Among 9 crystals that contain antimony, we searched for one with a minimum direct gap of 1.59 eV to within 0.05 eV. Each candidate was calculated in turn with r2SCAN+rVV10 as implemented in VASP 6.6.1. The crystal structures had been relaxed beforehand with a different method, PBEsol. Each candidate is listed below with its known mean atomic mass.

| candidate | mean atomic mass (u) |
|---|---|
| Al3SbAs2 (Imm2) | 59 |
| Ga3Sb2As (I-4m2) | 88 |
| TaSbO5 (Cmcm) | 55 |
| Mg3Sb2 (P-3m1) | 63 |
| Al3Ga2InSb6 (Cm) | 89 |
| Ga3Sb2P (I-4m2) | 81 |
| Ga4Sb2AsP (Cm) | 79 |
| Al4GaSb5 (Imm2) | 79 |
| AlGaInSb3 (P3m1) | 96 |

The search is guided by a trend seen in earlier results for crystals that contain antimony. In these, a higher mean atomic mass is mostly accompanied by a smaller minimum direct gap.

The first calculation, for Ga3Sb2P, gave 0.46 eV. The value was too low. The next candidate, TaSbO5, has a lower mean atomic mass of 55 u, and it gave 1.77 eV. A straight line through the last two results puts the target at a mean atomic mass of about 59 u. Of the remaining candidates, Al3SbAs2 comes nearest, at 59 u, and it gave 1.32 eV. The search ended without a match. Given the results so far and the rule that guided the search, the wanted crystal should have a mean atomic mass between 55 u and 59 u. None of the untried candidates falls within this interval. The closest result was that of TaSbO5, at 1.77 eV.